Which of 13 crystals of space group P2/m that contain carbon has a shear modulus of 67.55 GPa, within 5.00 GPa? The candidates were calculated one at a time with PET-OMat-S in UPET to answer this.

Earlier calculations give the formation energy of every candidate, and these values are collected in the following table.

```
candidate  formation energy (eV/atom)
TaNbW2C4                      -0.1663
CaGa2C2                        0.4851
Nb6P5C                        -0.6050
ZrHf2C2N                      -1.3163
ZrNbC                         -0.5545
TiTaNb2C4                     -0.6734
Nb6CN5                        -0.8682
TaNbC                         -0.5714
TiWCN                         -0.6744
VWCN                          -0.4195
CrMoSe2C2                      0.6031
HfTi2MoC4                     -0.6945
CrMoTe2C2                      0.7403
```

For crystals of space group P2/m that contain carbon, previous results indicate that the shear modulus is mostly lower when the formation energy is higher, and the search made use of this. The first calculation, for ZrHf2C2N, gives a shear modulus of 170.54 GPa. Being too high, the result leads to TaNbW2C4, a candidate with a higher formation energy of -0.1663 eV/atom. Its calculation gives 169.40 GPa. The value is too high, which points to a crystal with a higher formation energy, and CrMoTe2C2, whose formation energy is 0.7403 eV/atom, yields 57.73 GPa. A linear estimate based on the last two results suggests a formation energy of about 0.6606 eV/atom. The nearest remaining candidate is CrMoSe2C2, at 0.6031 eV/atom, with a result of 69.40 GPa. This is the crystal the search was looking for, so no further candidates were examined.